The aim was to find which of 11 crystals that contain indium had a band gap of 1.4 eV, within 0.1 eV. The band gap was calculated with WC in GPAW, one candidate at a time. The geometries used here came from an earlier relaxation with HSE06.

The known values of mean atomic mass for the candidates were:

```
candidate    structure  mean atomic mass (u)
AlInAs2           P3m1                    73
AlInP2            P3m1                    51
InAgS2           I-42d                    72
InAlN2            P3m1                    42
ZnIn2SnP4        I-42m                    67
ZnIn2SnP4         Amm2                    67
In2Ge2O7          C2/m                    44
ZnIn2SnP4         Pmm2                    67
In2Ag2TeSe3         C2                   101
GaInP2            P3m1                    62
In2O3             R-3c                    56
```

For crystals that contain indium, earlier results showed that the band gap was mostly smaller where the mean atomic mass was higher. The search made use of this.

ZnIn2SnP4 (Pmm2) was calculated first and gave 0.2 eV. A result that low called for a lower mean atomic mass. The next candidate, In2Ge2O7, with a mean atomic mass of 44 u, gave 2.1 eV. A straight line through the last two results put the target at a mean atomic mass of about 52 u. Of the remaining candidates, AlInP2 (51 u) came nearest and gave 1.4 eV. The result matched the target of 1.4 eV within the tolerance, so this crystal was the one sought.